### Search among crystals that contain nitrogen for a given minimum direct gap

Candidates are 12 crystals that contain nitrogen. Want minimum direct gap at 3.661 eV, within 0.100 eV. B3LYP in VASP 6.6.1, one at a time. Structures were relaxed beforehand with a different method, LDA.

Candidates and their mean atomic mass, known in advance:

\begin{tabular}{lrr}
\hline
candidate & structure & mean atomic mass (u) \\
\hline
Zr2SiN4 & Pm & 38.08 \\
HfSi5N8 & I-4 & 30.78 \\
ZnGeN2 & R3m & 41.51 \\
ScAlN2 & P-6m2 & 24.99 \\
Hf2SiN4 & Pm & 63.01 \\
SiC2N4 & Pm & 15.45 \\
AlGa2N3 & P3m1 & 34.74 \\
Si5GeN8 & I-4 & 23.22 \\
ZnSiN2 & R3m & 30.37 \\
TiSi5N8 & I-4 & 21.45 \\
Ge2SiN4 & Pm & 32.77 \\
ZrSi5N8 & I-4 & 24.55 \\
\hline
\end{tabular}

We pick using a trend seen before in crystals that contain nitrogen. Those with a higher mean atomic mass mostly have a smaller minimum direct gap. The trend is not assumed beyond crystals that contain nitrogen.

First candidate: ZnGeN2. Minimum direct gap: 0.991 eV. This is below the target, so a crystal with a lower mean atomic mass is next: TiSi5N8, with 21.45 u. It gives 4.563 eV. From the last two results, a straight line points to a mean atomic mass of about 26.52 u. Ran ScAlN2 (24.99 u): 3.661 eV. This crystal is the one we wanted. Search done after three runs.